Problem: find the biaxial strain in the (110) plane at which the band gap of B4SbP3 (P-43m) reaches 1.28 eV within 0.02 eV. The band gap is calculated with GLLB-SC in GPAW. Crystal structures were relaxed beforehand with PBE. Only the settings 0, +1, +2 and +3 % can be computed.

Starting at 0 %, the result is 1.37 eV.

With +1 %, the next run gives 1.28 eV. This setting was chosen because the first run, made at the outermost available setting, gave a value above the target, which leaves settings on one side only.

The deviation from 1.28 eV is within the tolerance. The search is complete after two runs.